Goal: find which of 9 crystals of space group P31m that contain tin has a volume per atom of 25.73 Å³, within 0.50 Å³. Candidates are calculated one at a time with r2SCAN in VASP 6.6.1. Known mean atomic masses of the candidates:

```
candidate  mean atomic mass (u)
SiGe6Sn5                  88.12
Si8GeSn3                  54.45
SiSn5C6                   57.81
SiGe8Sn3                  80.44
Si5Sn                     43.19
Si6SnC5                   28.94
GeSn6C5                   70.41
Si5Ge4Sn3                 65.59
Si5SnC6                   27.60
```

Earlier results for crystals of space group P31m that contain tin show that those with a higher mean atomic mass mostly have a larger volume per atom. This guides the choice.

1. SiGe6Sn5 comes first and gives 27.29 Å³.
2. Since the value is too high, we pick GeSn6C5, whose mean atomic mass is lower at 70.41 u. The result is 17.79 Å³.
3. Linear estimate from the last two results: mean atomic mass about 85.21 u. Nearest remaining: SiGe8Sn3, with 80.44 u, giving 25.50 Å³.

With the target, 25.73 Å³, met, this is the crystal sought. The search ends after three runs.